Elastic constant C33 of AlCuO2 (R-3m) as a function of pressure, and where it meets the target

At what pressure does the elastic constant C33 of AlCuO2 (R-3m) come to 602.6 GPa, within 4.0 GPa? The runs below, done with PBEsol in VASP 6.6.1, answer this. Keep in mind that we can run it at 0, 2, 4, 6 and 8 GPa, and at no other setting.

The first run, at 0 GPa, gave 581.0 GPa. Next comes 4 GPa, with a result of 624.1 GPa. The reason for this choice is that the first run, at an end of the available settings, gave a value that was too low, which leaves only one side open. Going by a straight line through the last two points, the target should be reached near 2.0 GPa. The nearest available setting, 2 GPa, gave 602.9 GPa. That meets the target within the tolerance, so there was no need to go further. In all, the search used three runs.